The question is which biaxial strain in the (001) plane brings the in-plane stress of Mg2ZnO3 (C2/m) to 2.695 GPa, within 0.500 GPa. Calculations with rigid-ion Morse in LAMMPS 22 Jul 2025 answer it. The available settings are -1.5, -0.75, +0.75 and +1.5 %. No others can be run.

The first run, at +1.5 %, gives 5.036 GPa. The value so far is too high. It is known that more stretching needs more tensile stress. This points to −0.75 %. The run there gave −2.749 GPa. A straight line through the last two results points to roughly +0.82 %. The next run uses +0.75 %, the nearest setting. It yields 2.585 GPa. This is within the tolerance. The search ends.